I looked for the strain along [0001] under uniaxial stress at which In3NiPd (P3m1) has a transverse strain of -0.385 %, within 0.040 %. The runs used PBEsol in VASP. The calculations can only be done at -1.5, -0.75, +0.75 and +1.5 %, so those are the values to pick from.

First I tried +0.75 %. The result was -0.203 %.

The value so far is too high. We know that a crystal that is stretched in one direction usually shrinks across it. So I tried +1.5 % next. It gives -0.397 %.

This lies within the tolerance of the target. The search took two runs.